Which of 10 crystals of space group Cm has an effective hole mass of 0.40 mₑ, within 0.06 mₑ? Candidates are calculated one by one, using PBEsol in VASP.

For each candidate, the minimum direct gap from previous calculations is tabulated below.

```
candidate    minimum direct gap (eV)
YGaInN3                        1.797
AlIn3B2N6                      0.666
Mg3Cd3Se2S4                    0.572
NaLaZr2O6                      3.635
Y3AlSi6N8O6                    2.825
Mg2Zn3O5                       1.494
Sc2GaIn2N5                     1.900
Ga5SbAs3P                      0.317
Sc4GaInN6                      1.317
Cd6SeS5                        0.917
```

In crystals of space group Cm, earlier calculations show the effective hole mass tending to be larger when the minimum direct gap is larger. Candidates are chosen with this in mind.

We began with Ga5SbAs3P, which gives 0.07 mₑ.

Next comes Cd6SeS5, chosen for its larger minimum direct gap of 0.917 eV because the last result was too low, and it yields 0.29 mₑ.

The straight line through the two latest results meets the target at a minimum direct gap of about 1.217 eV. Among the remaining crystals Sc4GaInN6, with 1.317 eV, is closest, and its result is 0.40 mₑ.

The result lies within tolerance of the target of 0.40 mₑ, so the search closes with this crystal.